**Locating a crystal with a given band gap among crystals that contain nitrogen**

The search is among 10 crystals that contain nitrogen. The target is a band gap of 1.88 eV, within 0.10 eV. Calculations are made singly, with PBEsol0 in VASP. For the structures, an earlier relaxation with PBEsol was used.

The mean atomic mass of each candidate is available beforehand. It is shown here.

| candidate | mean atomic mass (u) |
|---|---|
| YScAl2In2N6 (P3m1) | 41.8 |
| Zr2HfSn3N8 (C2/m) | 59.2 |
| ScAl2N3 (P3m1) | 23.5 |
| YScInN3 (P3m1) | 48.5 |
| YAl2InN4 (Pmm2) | 39.2 |
| ZrHfSiN4 (I2_12_12_1) | 50.5 |
| Ga7As2P3N2 (Cm) | 54.2 |
| YScAl2N4 (C2) | 30.5 |
| NaGe2N3 (Cmc2_1) | 35.0 |
| YScGaN3 (P3m1) | 40.9 |

It has been found for crystals that contain nitrogen that, where the mean atomic mass is higher, the band gap is mostly smaller. This guides the search. The first candidate is YScAl2N4. Its band gap comes out as 2.72 eV. The result is too high. A higher mean atomic mass is therefore sought. YAl2InN4 is chosen (39.2 u), and it gives 3.13 eV. The result for YAl2InN4 moved away from the target. This goes against the rule of thumb. So the mean atomic mass is not all that counts. The search is continued. Since the value is too high, Ga7As2P3N2 is calculated next for its higher mean atomic mass of 54.2 u. The result is 1.93 eV. The target is met by Ga7As2P3N2, with 1.93 eV. In all, three runs were made.